Question: which biaxial strain in the (001) plane brings the density of Sr2HfRuO6 (I4/m) to 6.973 g/cm³, within 0.020 g/cm³? Method: PBEsol in GPAW. The settings that can be computed are -1, 0, +1 and +2 %.

The first run, at 0 %, gives 7.183 g/cm³.

The value so far is too high. It is known that stretching a crystal usually lowers its density. The next setting is therefore +1 %. It gives 7.079 g/cm³.

A straight line through the last two runs reaches the target at about +2.0 %. The nearest available setting is +2 %. It gives 6.974 g/cm³.

That is within the allowed distance from 6.973 g/cm³. The search is complete.

Each run from the text above appears in the following table. Rows follow the order of the runs.

```
strain (%),density (g/cm³)
0,7.183
1,7.079
2,6.974
```